Looking for the thickness of a film with (110) faces that gives Si2GeSn (P4/mmm) a mean nearest-neighbour distance of 2.617 Å (within 0.003 Å). Using PBE in the unnamed plane-wave code. Settings are limited to 5.4, 8.2, 10.9 and 13.6 Å. Other values cannot be run.

Run 1, at 10.9 Å, gives 2.640 Å. Value too high so far. Direction unknown, so tried 5.4 Å. Got 2.593 Å. Results at 5.4 Å and 10.9 Å bracket the target. Tried 8.2 Å. Got 2.617 Å. This is within the tolerance of the target. The search ends.